# Finding a crystal with the wanted mean nearest-neighbour distance among crystals of four elements

We look for a crystal with a mean nearest-neighbour distance of 2.287 Å, give or take 0.020 Å, among 11 crystals of four elements. The mean nearest-neighbour distance is computed for one candidate after another, with PET-OMat-S in UPET.

For every candidate, the mean atomic mass is known in advance. Here they are:

| candidate | mean atomic mass (u) |
|---|---|
| CaGaNi2Si (I4mm) | 51.1 |
| Ba3AsPO8 (R3m) | 49.7 |
| SrMg2CdH8 (P-3m1) | 21.4 |
| Al2GaInS6 (R3) | 43.1 |
| TiNbAl2Co4 (P4/mmm) | 53.8 |
| AlGa4As3N2 (R3m) | 55.9 |
| Ga2In2As3P (P3m1) | 78.1 |
| Lu2WMoO8 (Immm) | 63.1 |
| MnNiRhGe (F-43m) | 72.3 |
| Sr2BBrN2 (R-3m) | 49.0 |
| ZrTi2MoO8 (C222) | 34.2 |

Among crystals of four elements, a higher mean atomic mass has mostly gone with a larger mean nearest-neighbour distance in earlier results. We use that to guide the choice. The search begins with TiNbAl2Co4. Its mean nearest-neighbour distance is 2.551 Å. Being too high, this points towards a lower mean atomic mass. The candidate Al2GaInS6, with a mean atomic mass of 43.1 u, gives 2.428 Å. The linear estimate from the last two results is a mean atomic mass of about 30.8 u. We take ZrTi2MoO8, at 34.2 u the nearest one left, and get 2.001 Å. We are closing this search with no hit. Judging by the results so far and the rule we searched by, the mean atomic mass of the wanted crystal should lie between 34.2 u and 43.1 u. None of the untried candidates has a mean atomic mass in that interval. The closest was Al2GaInS6, with 2.428 Å.